## Finding the biaxial strain in the (0001) plane at which AlGa5N6 (P3m1) reaches a set density

Aim of these runs: find the biaxial strain in the (0001) plane at which the density of AlGa5N6 (P3m1) comes to 5.739 g/cm³ within 0.020 g/cm³. Method: MACE-MPA-0, program: MACE. The settings available to me are -2.4, -1.2, 0, +1.2 and +2.4 %, and no others.

Starting point: 0 %, giving 5.521 g/cm³.

Stretching a crystal usually lowers its density. With the current value too low, that points me to −1.2 %, and the run there gives 5.633 g/cm³.

The linear estimate from the last two runs is about −2.3 %. Nearest setting available: −2.4 %. Result: 5.748 g/cm³.

That is inside the tolerance, and I need no further runs.